The aim is to find which of 14 crystals that contain gallium has a formation energy of −0.41 eV/atom, within 0.04 eV/atom. The formation energy is calculated for one candidate at a time with r2SCAN in VASP 6.6.1. Each candidate's mean atomic mass is known beforehand and is given in the table below.

```json
[
  {"candidate": "ScGaN2", "structure": "R3m", "mean atomic mass (u)": 35.67},
  {"candidate": "AlGa7Sb4As4", "structure": "Pm", "mean atomic mass (u)": 81.36},
  {"candidate": "Al3GaSb4", "structure": "Amm2", "mean atomic mass (u)": 79.71},
  {"candidate": "Al2GaAuSb4", "structure": "Cm", "mean atomic mass (u)": 100.96},
  {"candidate": "Ga3AlN4", "structure": "Cm", "mean atomic mass (u)": 36.52},
  {"candidate": "AlGa2SbAs2", "structure": "Cm", "mean atomic mass (u)": 73.01},
  {"candidate": "ScGaIn4N6", "structure": "P3", "mean atomic mass (u)": 54.83},
  {"candidate": "Al2Ga2Sb3P", "structure": "Amm2", "mean atomic mass (u)": 73.71},
  {"candidate": "AlGa2InAs3N", "structure": "Cm", "mean atomic mass (u)": 65.00},
  {"candidate": "GaAlSb2", "structure": "P3m1", "mean atomic mass (u)": 85.06},
  {"candidate": "Ga4GeSb2Te", "structure": "Cm", "mean atomic mass (u)": 90.33},
  {"candidate": "Ga2In2SbP3", "structure": "Cm", "mean atomic mass (u)": 72.97},
  {"candidate": "AlGa2In3Sb6", "structure": "P1", "mean atomic mass (u)": 103.45},
  {"candidate": "Ba3Ga2O6", "structure": "I4/mmm", "mean atomic mass (u)": 58.86}
]
```

Earlier results for crystals that contain gallium show that those with a higher mean atomic mass mostly have a higher formation energy. This guides the choice of the next candidate. Ga2In2SbP3 is calculated first and gives −0.27 eV/atom. Since the value is above the target, a crystal with a lower mean atomic mass is chosen next. This is AlGa2InAs3N (65.00 u), which gives −0.40 eV/atom. The value falls inside the tolerance. This is the crystal the search was for.